**Matching a target effective hole mass among crystals that contain mercury**

Which of 10 crystals that contain mercury has an effective hole mass of 0.27 mₑ, within 0.02 mₑ? The effective hole mass is calculated for one candidate at a time, with mBJ in VASP. Structural relaxation was done beforehand, with PBEsol. The table lists the minimum direct gap of each candidate, taken from earlier calculations.

```
candidate          minimum direct gap (eV)
Mg2HgTe3 (P3m1)                      1.220
HgPbS2 (P3m1)                        1.762
Zn2HgSe2S (I-4m2)                    1.650
ZnHgSe2 (P3m1)                       1.013
Mg3HgSe4 (P-43m)                     2.377
MgZn3Hg2Te6 (Cm)                     1.308
Zn3HgS4 (Cm)                         2.466
ZnHgS2 (P3m1)                        1.687
MgZn3Hg2S6 (Cm)                      2.147
Zn3HgSeS3 (P3m1)                     2.116
```

For crystals that contain mercury, earlier results suggest that the minimum direct gap and the effective hole mass tend to rise together. Candidates with a larger minimum direct gap are therefore expected to have a larger effective hole mass.

For HgPbS2, the first candidate, the calculated effective hole mass is 0.80 mₑ. To bring the value down, the search moves to a smaller minimum direct gap. With 1.220 eV, Mg2HgTe3 is chosen, and it gives 0.27 mₑ. With this result, the search has found its crystal after two runs.